Finding the biaxial strain in the (001) plane at which TaAlO4 (Cmc2_1) has a given minimum direct gap

We want the minimum direct gap of TaAlO4 (Cmc2_1) to be 2.881 eV, within 0.020 eV. The question is which biaxial strain in the (001) plane gives this. Calculations with PBEsol in VASP answer it. Only the following settings can be computed: 0, +0.75, +1.5 and +2.25 %.

The first setting is 0 %. The value there is 3.202 eV.
The first run used a setting at one end of the range, and its value is too high. Only settings on one side remain. The next run uses +0.75 %. It gives 3.039 eV.
A straight line through the last two runs reaches the target at about +1.48 %. The nearest setting available is +1.5 %. It gives 2.877 eV.
The result lies within the tolerance. We are done after three runs.